## Mean nearest-neighbour distance of AlGaPN (R3m) as a function of pressure, and where it meets the target

Using PBEsol+D3(BJ) in SIESTA, I looked for the pressure that brings the mean nearest-neighbour distance of AlGaPN (R3m) to 2.01 Å, to within 0.01 Å. Keep in mind that we can run it at 0, 2.5, 5 and 10 GPa, and at no other setting.

Starting at 0 GPa, the result was 2.06 Å. Up to now the value is too high. It is known that pressure usually brings the atoms closer together. Following that, the search moves on to 5 GPa, where the result is 2.04 Å. The linear estimate from the two latest runs is about 12.5 GPa. At 10 GPa, the nearest setting available, the result was 2.01 Å. With 2.01 Å at 10 GPa, the target is met. In all, this took three runs.